## Searching crystals that contain tin for a chosen band gap

We have 10 crystals that contain tin. We want one with a band gap of 1.4 eV, give or take 0.1 eV. Each candidate is calculated separately with PBE in CP2K 2026.2. Each candidate has a known mean atomic mass. The following table lists them.

| candidate | structure | mean atomic mass (u) |
|---|---|---|
| Y2ZnSnS6 | P-6m2 | 55.4 |
| Si5Ge6Sn | P-4m2 | 57.9 |
| NaLiSn4As4 | P2/m | 80.4 |
| SiSnC2 | P3m1 | 42.7 |
| Si2SnPbC2 | Cm | 67.7 |
| Hf4SnO10 | C2/m | 66.2 |
| GeSnCO | R3m | 54.8 |
| Sn2Te6C | C222 | 112.8 |
| Zn4SiGeSn2O12 | R3 | 39.6 |
| TiSnO4 | P2_1 | 38.4 |

Earlier work on crystals that contain tin gives us a hint. If the mean atomic mass is higher, the band gap is mostly smaller. We follow this hint when choosing.

First we calculate Sn2Te6C. The result is 0.0 eV. The value lies below the target. The next candidate should have a lower mean atomic mass. NaLiSn4As4 has 80.4 u, and it gives 0.0 eV. The target is higher than this. We move to a crystal with a lower mean atomic mass. That is Y2ZnSnS6, at 55.4 u. The result is 0.0 eV. This result is too low. So we pick a crystal with a lower mean atomic mass. We choose TiSnO4, whose mean atomic mass is 38.4 u. It gives 2.9 eV. A linear estimate from the last two results places the target near a mean atomic mass of 47.2 u. The closest remaining candidate is SiSnC2, at 42.7 u, giving 1.3 eV. This is the crystal we were looking for. The search stops here.